We searched for the pressure at which the lattice parameter a of Ba2HfTiO6 (Fm-3m) equals 8.18 Å to within 0.01 Å. All runs used PBE as implemented in CP2K. Runs can be performed at 0, 3, 6 and 12 GPa, and at no other setting.

A first calculation at 0 GPa yielded 8.23 Å.

So far the result is too high. It is known that pressure usually shortens the lattice parameters. The search therefore moves to 6 GPa. There the value is 8.13 Å.

Drawing a straight line through the last two results gives about 3.0 GPa for the target. The closest setting available, 3 GPa, gave 8.18 Å.

This lies within the tolerance of the target value. No further runs are needed.